Using PBEsol in VASP, the band gap is calculated for candidates from a set of 11 films that contain aluminium, one after another, until one reaches 1.07 eV within 0.05 eV.

Earlier calculations give the mean nearest-neighbour distance of each candidate, as listed in the following table.

| candidate | crystal structure | film | mean nearest-neighbour distance (Å) |
|---|---|---|---|
| AlGaHgO4(11-20) | R3m | 4.7 Å | 1.832 |
| MnAl2Cu(110) | P4/mmm | 4.0 Å | 2.507 |
| Al4GaP5(100) | Imm2 | 7.7 Å | 2.333 |
| Al5AsP4(100) | I-4 | 17.4 Å | 2.359 |
| AlTlAsP(11-20) | P3m1 | 12.3 Å | 2.454 |
| Al4CdPt(11-20) | R-3m | 8.5 Å | 2.529 |
| Hf3TiAl4(110) | – | 12 Å, Ti at the surface | 2.712 |
| AlN(110) | – | 9 Å, Al at the surface | 1.943 |
| KTi2AlO6(110) | Amm2 | 6.4 Å | 1.837 |
| AlAs(110) | – | 8 Å, As at the surface | 2.438 |
| V2AlC(11-20) | P6_3/mmc | 7.2 Å | 2.122 |

The choice is guided by earlier results for films that contain aluminium, in which a larger mean nearest-neighbour distance was mostly accompanied by a smaller band gap.

Starting with MnAl2Cu(110), the search obtains a band gap of 0.00 eV. The value falls short of the target. The next choice is AlN(110), which has a smaller mean nearest-neighbour distance of 1.943 Å, and the calculation gives 1.05 eV. That result is within the tolerance, so this is the crystal that was sought.